For Al2Ga2AsP3 (Pm), the strain along [100] under uniaxial stress is sought at which the transverse strain equals -0.30 % within a tolerance of 0.03 %. The calculations are done with LDA in GPAW 26.7.0. Only the settings -1.6, -0.8, +0.8 and +1.6 % are available for the runs.

At -0.8 %, the first calculation yields 0.16 %. With the value too high, the choice of the next setting follows from physics: a crystal that is stretched in one direction usually shrinks across it. The run at +0.8 % gives -0.16 %.

Taking the last two runs and assuming a straight line, the target is expected near +1.50 %. The nearest possible setting is +1.6 %, and it gives -0.31 %. This is within the tolerance, and the search ends here.